Finding the biaxial strain in the (0001) plane that gives Sb2Te3 (R-3m) the wanted volume per atom

We want to find the biaxial strain in the (0001) plane at which Sb2Te3 (R-3m) has a volume per atom of 32.5 Å³, within 0.1 Å³. The runs are done with PET-MAD-S 1.6+D3(BJ) in UPET. Keep in mind that calculations are available only at -3, -1.5, 0, +1.5 and +3 %, so the answer has to be one of these settings.

Starting at +3 %, we find 33.5 Å³.

So far the result is too high. Recall that stretching a crystal usually gives it more volume. Following that, we try +1.5 % next and obtain 33.3 Å³.

From the last two runs, a linear estimate gives roughly -4.5 %. The closest available choice is -3 %, where we find 31.7 Å³.

Since -3 % and +1.5 % bracket the target, the next run is at 0 %, in between. We obtain 32.9 Å³.

Drawing a straight line through the last two results, we expect the target at about -1.0 %. The nearest setting we can use is -1.5 %, and it gives 32.3 Å³.

Neither -1.5 % nor 0 % gives a result within the tolerance, although the target of 32.5 Å³ lies between them and they are adjacent settings. The closest result is the one for -1.5 %, namely 32.3 Å³. A straight-line estimate between the two places the target at about -1.0 %.